The task is to determine the strain along [010] under uniaxial stress that brings the band gap of TaNbAl2O8 (Cm) to 3.689 eV, allowing a deviation of 0.007 eV. Each run is a PW91 calculation in SIESTA. The crystal structures were relaxed beforehand with PBEsol. Consider only -4.5, -3, -1.5 and 0 %, since runs at any other setting are not possible here.

We begin at 0 % and obtain 3.592 eV.

At the outermost setting the value is too low. The remaining candidates all lie on one side, and the next is -3 %. This run gives 3.688 eV. This lies within the tolerance, and the search ends.